Out of 11 films with (100) faces that contain sulfur, we want the one with an electron affinity of 4.8 eV within 0.1 eV. The electron affinity comes from PBE calculations in SIESTA, done candidate by candidate. Before these calculations, all structures had been relaxed with PBEsol.

From earlier calculations we already know the band gap of every candidate. Here they are:

```
candidate       crystal structure                    film  band gap (eV)
LiGaSeS(100)               Pmn2_1                   9.7 Å           2.09
GaInS2(100)                Pmn2_1                   5.7 Å           0.72
MgHg2Te2S(100)               Imm2                   8.9 Å           0.94
Zn5Te2S3(100)                  C2                  17.8 Å           1.26
RbLiS(100)                 P4/nmm                  10.9 Å           2.47
Zn2SeS(100)                Pmn2_1                   5.8 Å           2.97
ZnCd2S3(100)                   C2                  18.0 Å           1.89
Zr3S2O4(100)                    –   8 Å, S at the surface           1.35
TiCdCu2S4(100)              I-42m                   5.4 Å           1.38
Si5S2O8(100)                    –  10 Å, S at the surface           0.74
Sr2MgB2S6(100)               C2/m                   4.8 Å           1.99
```

To pick candidates we lean on earlier results for films with (100) faces that contain sulfur: those with a larger band gap mostly have a smaller electron affinity.

The first candidate is Zn5Te2S3(100). Its electron affinity comes out as 4.0 eV.

To bring the value up we choose a smaller band gap: Si5S2O8(100) has 0.74 eV and gives 3.6 eV.

The value for Si5S2O8(100) moved the wrong way, which shows that the band gap is not the whole story. We keep going. To bring the value up we choose a smaller band gap: GaInS2(100) has 0.72 eV and gives 4.8 eV.

That is close enough to 4.8 eV, and this crystal is the one we were after.